Candidates are 11 crystals of space group P3m1 that contain sulfur. Want longitudinal speed of sound at 3.937 km/s, within 0.070 km/s. MACE-MPA-0+D3(BJ) in MACE, one at a time. Known from earlier runs: the mean nearest-neighbour distance of each candidate. See the table.

```
candidate	mean nearest-neighbour distance (Å)
MgZnCdS3	2.4003
MgHgS2	2.4734
Mg2ZnTe2S	2.5877
Mg2Cd4SeS5	2.5044
LaYS3	2.7756
ZnHg2Te2S	2.6546
Al2CS	2.0184
Zn3Cd3Se5S	2.4887
CdHgSeS	2.5921
NaLiS2	2.4151
Mg3Cd3Se5S	2.5650
```

We pick using a trend seen before in crystals of space group P3m1 that contain sulfur. Those with a larger mean nearest-neighbour distance mostly have a lower longitudinal speed of sound. The trend is not assumed beyond crystals of space group P3m1 that contain sulfur. First candidate: MgZnCdS3. Longitudinal speed of sound: 4.889 km/s. Too high. Next comes Mg2Cd4SeS5, whose mean nearest-neighbour distance is larger at 2.5044 Å. Its result is 4.223 km/s. Linear estimate: mean nearest-neighbour distance near 2.5491 Å. Nearest remaining candidate is Mg3Cd3Se5S, at 2.5650 Å. Got 3.892 km/s. This is the one. We stop here.